Using MACE 0.3.16 with MACE-MPA-0, we vary the strain along [010] under uniaxial stress for SrCuO2 (Cmcm) until its mean nearest-neighbour distance comes to 2.126 Å, within 0.001 Å. Calculations can be done at -2, -1, 0, +1 and +2 % only, which sets the resolution of the answer.

The first run, at -1 %, gives 2.120 Å.

The current result is too low, and stretching a crystal usually moves its atoms apart. The search accordingly continues with +1 % and obtains 2.126 Å. With this, the target is met and the search is complete.